Aim of these runs: find the biaxial strain in the (11-20) plane at which the density of Zr2SN2 (P-3m1) comes to 5.494 g/cm³ within 0.020 g/cm³. Method: PBEsol, program: VASP 6.6.1. The settings available to me are -2.4, -1.2, 0, +1.2 and +2.4 %, and no others.

Starting point: 0 %, giving 5.650 g/cm³.

The value so far is too high. Since stretching a crystal usually lowers its density, I moved to +2.4 %, which gives 5.494 g/cm³. Close enough to 5.494 g/cm³. I stop the search after two runs.